Using VASP with LAK, we calculate the effective hole mass of 11 crystals of space group Cm one by one until one comes to 0.92 mₑ, within 0.07 mₑ. All crystals entered the calculations in structures previously relaxed with r2SCAN.

Known values of the minimum direct gap, from earlier calculations, are as follows:

```
candidate,minimum direct gap (eV)
Zn2Cd3HgS6,1.69
AlGaIn2O6,2.42
AlGaSb4N6,1.57
Zn3CdO4,0.97
Ga5SbAs3P,1.17
MgZn3O4,2.03
AlGaIn2Sb2As2,0.59
GaAlN2,3.91
Mg2Zn5CdO8,1.52
AlIn5As6,0.87
Si7SnC8,2.44
```

For crystals of space group Cm, earlier results link a larger minimum direct gap to a larger effective hole mass in most cases. Candidates are picked with this in mind.

The first candidate is Zn2Cd3HgS6, and its effective hole mass comes out as 0.47 mₑ. This is too low, so the next candidate has a larger minimum direct gap: AlGaIn2O6, with 2.42 eV. It gives 2.41 mₑ. The straight line through the last two results reaches the target at a minimum direct gap of about 1.86 eV. Next is MgZn3O4, whose minimum direct gap of 2.03 eV is nearest, and the result is 0.88 mₑ. The result is close enough to 0.92 mₑ, and this crystal completes the search.